## Search over strain along [110] under uniaxial stress for the target Fermi velocity of HfN (rock salt)

At which strain along [110] under uniaxial stress does the Fermi velocity of HfN (rock salt) reach 11.147 ×10⁵ m/s, within 0.002 ×10⁵ m/s? We answer this with r2SCAN calculations in the unnamed plane-wave code. We can run calculations only at -0.8, 0, +0.8 and +1.6 %.

The first run, at 0 %, gives 11.142 ×10⁵ m/s.

To find the direction after a result below the target, we run at -0.8 % and obtain 11.150 ×10⁵ m/s. Both neighbouring settings, -0.8 % and 0 %, miss the tolerance, although their results lie on either side of the target of 11.147 ×10⁵ m/s. Of the two, -0.8 % is closer, with 11.150 ×10⁵ m/s. A linear estimate puts the target at about -0.50 %.